## Searching crystals of the NiAs type for a given Fermi velocity

I look for a Fermi velocity of 3.59 ×10⁵ m/s, within 0.20 ×10⁵ m/s, among 11 crystals of the NiAs type. The calculations are done with LDA in SIESTA 5.4.2, one crystal at a time. The table below lists the mean nearest-neighbour distance of every candidate, taken from earlier calculations.

```
candidate  mean nearest-neighbour distance (Å)
LiBi                                     2.764
IrAs                                     2.536
HfSe                                     2.694
PtSn                                     2.717
TaS                                      2.480
NbS                                      2.491
VS                                       2.343
CrP                                      2.289
PtSb                                     2.739
CuS                                      2.411
GaTe                                     2.916
```

Earlier results tell me that, for crystals of the NiAs type, the Fermi velocity mostly follows the mean nearest-neighbour distance. This guides which candidate I try next.

1. To begin, I calculate CuS and obtain a Fermi velocity of 4.93 ×10⁵ m/s.
2. Since the value lies above the target, I choose a crystal with a smaller mean nearest-neighbour distance. This is CrP (2.289 Å), which gives 3.60 ×10⁵ m/s.

This is close enough to the target of 3.59 ×10⁵ m/s, so I stop here with this crystal after two runs.